### Searching crystals that contain selenium for a target effective electron mass

The question here is which of 12 crystals that contain selenium has an effective electron mass of 0.067 mₑ, to within 0.010 mₑ. We calculate the effective electron mass for one candidate at a time with PBEsol in the unnamed code.

From previous calculations, the band gap of each candidate is as follows.

| candidate | structure | band gap (eV) |
|---|---|---|
| Mg2Cd3Te3Se2 | Cm | 1.05 |
| Zn4BeTe2Se3 | Imm2 | 1.20 |
| MgZn4SeS4 | R3m | 1.59 |
| Ca3MgSe4 | Imm2 | 1.99 |
| Mg8TeSe4S3 | R-3m | 1.36 |
| Mg6SeS5 | P-62m | 3.14 |
| BeCd4Se5 | I-4 | 0.95 |
| BeCd2Se3 | P3m1 | 0.86 |
| ThCdSe3 | Cmcm | 0.81 |
| Zn3CdSeS3 | R3m | 1.43 |
| MgCd5Te4Se2 | P3m1 | 0.43 |
| HfZnCu2Se4 | I-4 | 1.01 |

The choice is guided by earlier results for crystals that contain selenium, in which candidates with a larger band gap mostly have a larger effective electron mass. A first calculation, for ThCdSe3, yields an effective electron mass of 0.204 mₑ. This is above the target, so we move to a crystal with a smaller band gap, namely MgCd5Te4Se2 (0.43 eV), which gives 0.072 mₑ. The result meets the target of 0.067 mₑ, so this is the crystal we wanted.